Locating a prescribed density of states near the Fermi level within films that contain vanadium

Target: a density of states near the Fermi level of 0.42 states/eV per atom, within 0.02 states/eV per atom. Candidates: 12 films that contain vanadium. Method: PBEsol in GPAW, one candidate per run.

The table lists the mean nearest-neighbour distance of every candidate, taken from earlier calculations.

| candidate | crystal structure | film | mean nearest-neighbour distance (Å) |
|---|---|---|---|
| VWSi2Ge2(110) | P4/mmm | 9.1 Å | 2.537 |
| V2MnCo(110) | P4/mmm | 6.1 Å | 2.393 |
| V3WC2(10-10) | – | 10 Å, W at the surface | 2.010 |
| ZrVC2(001) | – | 9 Å, V at the surface | 2.062 |
| TaVRu2(110) | P4/mmm | 10.3 Å | 2.558 |
| VSi2(0001) | P6_422 | 4.2 Å | 2.434 |
| VWSi4(010) | Cmmm | 15.6 Å | 2.533 |
| VSiC2(11-20) | R3m | 6.2 Å | 1.847 |
| VReB4(11-20) | P-6m2 | 4.3 Å | 1.843 |
| Ti2VSi3(010) | Amm2 | 7.5 Å | 2.504 |
| TiVMnCo(110) | P4mm | 8.2 Å | 2.373 |
| VO2(100) | rutile | 9.1 Å | 1.831 |

The search is guided by earlier results for films that contain vanadium, in which a larger mean nearest-neighbour distance mostly came with a higher density of states near the Fermi level.

The first candidate is VWSi4(010). Its density of states near the Fermi level comes out as 0.54 states/eV per atom. Above target, so the next candidate is TiVMnCo(110), with a smaller mean nearest-neighbour distance of 2.373 Å. It gives 0.84 states/eV per atom. With TiVMnCo(110), the value moved away from the target instead of toward it. The mean nearest-neighbour distance is only a rough guide. The search proceeds. Since the value is above the target, the search moves to a smaller mean nearest-neighbour distance. VO2(100), at 1.831 Å, yields 0.41 states/eV per atom. With this result inside the tolerance, the crystal is identified and the search is complete after three runs.